This entry documents a search for the biaxial strain in the (10-10) plane at which GaInN2 (P3m1) attains a volume per atom of 14.08 Å³ (tolerance 0.01 Å³), using PBE in VASP. The search is restricted to the computed settings, namely 0, +0.5, +1 and +1.5 %.

The search begins at 0 %, where the result is 13.91 Å³. As stretching a crystal usually gives it more volume, and the value obtained so far was too low, the search continued with +1 %. The result was 14.08 Å³. As the result falls within the tolerance, the search is complete.